The search covers 14 crystals of four elements, looking for a band gap of 3.366 eV within 0.080 eV. I calculated the band gap for one candidate at a time, with LDA in CP2K.

The table below lists the mean nearest-neighbour distance for each candidate, as known from earlier calculations.

```
candidate     structure  mean nearest-neighbour distance (Å)
Y2VAsO8           I-4m2                               1.7889
Al3Ga2In3As8         Pm                               2.4703
Sc2AlGa3N6         P2/m                               2.0999
AlSb2PTe5          P3m1                               2.9049
AlGaIn2As4        P-4m2                               2.4923
Ca6Ge2SO           C2/m                               2.5053
In2Sb2Te5Se          Cm                               2.8801
AlGa4InP6          P3m1                               2.3586
Zr10AlGaSn6       P-31m                               2.8212
In6Sb2AsP3         P3m1                               2.5893
AlGa5Sb5As         Pmm2                               2.5842
Al2GaInO6         P-6m2                               1.9651
Cs2InAgBr6        Fm-3m                               2.9052
Al4CoNi3Si4      P2_1/m                               2.2999
```

Among crystals of four elements, a larger mean nearest-neighbour distance has mostly gone with a smaller band gap in earlier results. I used that to guide the choice.

The first candidate is Al2GaInO6, and its band gap comes out at 2.020 eV. That is too low, so the next candidate should have a smaller mean nearest-neighbour distance: Y2VAsO8, with a mean nearest-neighbour distance of 1.7889 Å. It gives 3.406 eV. This crystal is the answer, since its result is within the tolerance of the target.